Which biaxial strain in the (001) plane gives Al3NiAg2 (P4/mmm) a volume per atom of 15.068 Å³, within 0.004 Å³? Runs with PET-OMat-S in UPET are used to find it. Runs are available only at -1.5, -0.75, 0, +0.75 and +1.5 %.

The first run, at 0 %, gives 15.098 Å³. So far the result is too high. Because stretching a crystal usually gives it more volume, the search moved to -0.75 %. That run gave 15.081 Å³.

The last two runs, joined by a straight line, point to about -1.32 %. The next run is at -1.5 %, the nearest setting. It gives 15.070 Å³. The search finished after three runs. The last result is within the tolerance.